We look for a crystal among 14 films that contain gallium whose ionisation energy is 6.69 eV, to within 0.08 eV. Each candidate is calculated separately with PBEsol, using the unnamed code.

The table below lists the band gap of each candidate, known from earlier calculations.

| candidate | crystal structure | film | band gap (eV) |
|---|---|---|---|
| GaInS2(100) | Pmn2_1 | 9.4 Å | 1.27 |
| Al2GaIn2As5(11-20) | R3m | 6.2 Å | 0.32 |
| AlGa2BAs4(11-20) | P3m1 | 9.6 Å | 0.84 |
| AlGaIn3Sb5(11-20) | R3m | 9.0 Å | 0.70 |
| GaInO3(100) | C2/m | 12.7 Å | 1.81 |
| Li3AlGa2Se3S3(010) | Cm | 16.5 Å | 1.05 |
| Ga4BSb2As3(11-20) | R3m | 4.0 Å | 1.25 |
| AlGaInP3(010) | Imm2 | 5.9 Å | 0.34 |
| Al2Ga2GeO8(001) | C2/m | 7.6 Å | 1.33 |
| AlGaInAs3(10-10) | – | 7 Å, As at the surface | 0.89 |
| Ga5Sb3AsP(100) | – | 8 Å, P at the surface | 0.76 |
| Ga5SbAs2P2(100) | Imm2 | 8.0 Å | 0.57 |
| GaAs(11-20) | wurtzite | 6.0 Å | 0.81 |
| Ga3AlN4(010) | Cm | 7.9 Å | 1.94 |

For films that contain gallium, earlier results indicate that the ionisation energy is mostly higher when the band gap is larger. The next candidate is chosen with this in mind.

The first candidate is Ga4BSb2As3(11-20). Its ionisation energy comes out as 5.08 eV.

The value falls short of the target. A candidate with a larger band gap is GaInO3(100) (1.81 eV), and its result is 6.74 eV.

The search is complete: this is the crystal we were after, found after two runs.